Here the search runs over crystals, not settings: 14 crystals of space group Pmmm that contain silicon, each calculated in turn with PET-OMAD-S in UPET, until one has a density of 5.309 g/cm³ within 0.100 g/cm³. This table lists the known mean atomic mass of each candidate.

| candidate | mean atomic mass (u) |
|---|---|
| Ta2NbVSi4 | 77 |
| CoNi3Si8 | 38 |
| ZrMoSi2 | 61 |
| Zr2SiGeTe8 | 109 |
| Ti2VWSi4 | 55 |
| Ti3VSi2Ge2 | 49 |
| Co3NiSi8 | 38 |
| ZrHf7Si8 | 98 |
| ZrTi7Si8 | 41 |
| HfTiSiGe | 82 |
| Ti3NbSi2Ge2 | 55 |
| Ti3TaSi2Ge2 | 66 |
| HfTi7Si8 | 46 |
| ZrTaSi2 | 82 |

Earlier results show a rule for crystals of space group Pmmm that contain silicon: if the mean atomic mass is higher, the density is mostly higher too. The choice follows this rule.

Starting with Co3NiSi8, we get a density of 5.069 g/cm³.

Too low. We pick a crystal with a higher mean atomic mass, ZrTi7Si8 (41 u), and get 4.648 g/cm³.

The rule of thumb fails for ZrTi7Si8: its result moved away from the target. The mean atomic mass is not the whole story, so we go on. Since the value is too low, the next candidate has a higher mean atomic mass: Ti3VSi2Ge2 with 49 u, giving 5.682 g/cm³.

A straight line through the last two results puts the target at a mean atomic mass of about 46 u. Of the crystals left, HfTi7Si8 (46 u) comes nearest, and it gives 5.277 g/cm³.

HfTi7Si8 meets the target with 5.277 g/cm³, after four runs.